### Finding the strain along [001] under uniaxial stress that gives MnFe2 (C2/m) the wanted maximum atomic spin moment

The question is at which strain along [001] under uniaxial stress the maximum atomic spin moment of MnFe2 (C2/m) reaches 1.76 μB, within 0.01 μB. We answer it with LDA calculations in CP2K 2026.2. Before these calculations, the crystal structures had already been relaxed with PBEsol. We can only run the calculation at a fixed set of settings, namely -2.4, -1.2, 0, +1.2 and +2.4 %.

At 0 %, the first calculation comes out at 1.83 μB.

We're above the target, and from one run we can't see which way to go. The next run, at -2.4 %, gives 1.73 μB.

A linear estimate from the last two points puts the target near -1.7 %. So we go to -1.2 %, the closest available setting, and get 1.78 μB.

Between -2.4 % and -1.2 % there is no other setting to try, and the target of 1.76 μB lies between their results. Neither is within the tolerance. The best we have is -1.2 %, with 1.78 μB. A straight-line interpolation suggests the target would sit near -1.7 %.